At which strain along [100] under uniaxial stress does the uniaxial stress of Fe2Ni9Pt (P4/mmm) come to −2.7 GPa, within 0.3 GPa? PBE calculations in VASP 6.6.1 were used to find out. Runs were possible only at -2, -1, +1 and +2 %.

At +1 %, the initial run yielded 1.6 GPa. Because more stretching needs more tensile stress, and because the value so far was too high, the search continued with −1 %. This run gave −1.5 GPa. A straight line through the last two runs reached the target at about −1.8 %. The nearest available setting was −2 %, which gave −2.9 GPa. The tolerance was met, and the search ended here.